The question here is at which biaxial strain in the (001) plane the mean nearest-neighbour distance of In5As4P (I-4m2) reaches 2.673 Å, within 0.002 Å. We answer it with PBE calculations in CP2K. Runs can only be done at the following settings: 0, +1.5, +3 and +4.5 %.

The first run, at 0 %, gives 2.660 Å. Running +3 % next gives 2.686 Å. The choice of side comes from the fact that stretching a crystal usually moves its atoms apart, and the value before it was too low.

A straight line through the last two runs reaches the target at about +1.5 %. The nearest available setting is +1.5 %, which gives 2.673 Å. This is close enough to the target of 2.673 Å, which ends the search after three runs.